We look for the share of P replaced by Sb that brings the elastic constant C13 of GaInP2 (R3m) to 24 GPa within 1 GPa, using SevenNet-l3i5 in SevenNet. The set of possible settings consists of 0, 50, 75 and 100 % and nothing in between.

We begin with 100 %. The result is 20 GPa.

We start at the end of the available settings, and the value comes out too low. The remaining settings all lie on one side, so we take 75 % next and find 22 GPa.

A linear estimate puts the target at about 50 %. The closest available setting is 50 %, which yields 25 GPa.

With this run the target 24 GPa is met within the tolerance. The search is complete after three runs.